**Dependence of the Fermi velocity of LaCu2 (P6/mmm) on pressure**

For LaCu2 (P6/mmm), the pressure is sought at which the Fermi velocity equals 5.147 ×10⁵ m/s, with a tolerance of 0.020 ×10⁵ m/s. The values are obtained from calculations with PBEsol in the unnamed plane-wave code. The set of permitted settings comprises 0, 2.5, 5, 7.5 and 10 GPa and nothing beyond these.

The starting point is 0 GPa, which gives 5.452 ×10⁵ m/s. Because the initial run employed an extreme setting and its result exceeded the target, the search can continue in one direction only. The setting 5 GPa is taken next and yields 5.355 ×10⁵ m/s. Although the previous step moved toward the target, it fell short. The search continues further at 10 GPa, which yields 5.143 ×10⁵ m/s. This value lies within the tolerance, and the search concludes. The exact target of 5.147 ×10⁵ m/s would, according to interpolation between the runs, be attained at about 9.91 GPa.

For reference, the runs are tabulated below in the order of their execution.

```
pressure (GPa)  mean Fermi velocity (×10⁵ m/s)
0                                        5.452
5                                        5.355
10                                       5.143
```